The aim is to find the pressure that brings the maximum zone-centre phonon frequency without LO shift of Mg (hcp) to 273.0 cm⁻¹, within a tolerance of 1.0 cm⁻¹. The calculations are carried out with PET-OMAD-S in UPET. Only the settings 0, 0.5, 1 and 2 GPa were available for the calculations.

Starting at 0 GPa, the calculation yielded 250.5 cm⁻¹.

Because the first run was made at the extreme setting and its result was too low, the search can proceed in one direction only. The run at 1 GPa followed and gave 262.4 cm⁻¹.

The last two results, joined by a straight line, indicate roughly 1.89 GPa. At 2 GPa, the closest setting, the result was 273.5 cm⁻¹.

The result agrees with the target of 273.0 cm⁻¹ within the tolerance, so no further runs are needed. The search took three runs.